Target: a maximum zone-centre phonon frequency without LO shift of 238.02 cm⁻¹ for As (R-3m), within 0.60 cm⁻¹. The setting varied is strain along [1-100] under uniaxial stress, and each run uses SevenNet-l3i5+D3(BJ) in SevenNet. Runs can be performed only at -2.4, -1.2, 0, +1.2 and +2.4 %.

A first run at −2.4 % yields 241.13 cm⁻¹.

The search began at one end of the range, where the value came out too high. Moving to the only side left, −1.2 % gives 238.39 cm⁻¹.

The result is close enough to the target, and no further runs are needed.